### Sc2Ge2O7 (Fd-3m): in-plane stress against biaxial strain in the (111) plane

The in-plane stress of Sc2Ge2O7 (Fd-3m) should come to −7.131 GPa, within 0.700 GPa. Runs with PBEsol in GPAW search for the biaxial strain in the (111) plane that gives it. The only available settings are -1.6, -0.8, +0.8 and +1.6 %.

The search starts at −0.8 %, which gives −3.423 GPa. The current result is too high. This points to −1.6 %, because more stretching needs more tensile stress, and the run at −1.6 % gives −7.071 GPa. The result is within tolerance, which ends the search after two runs.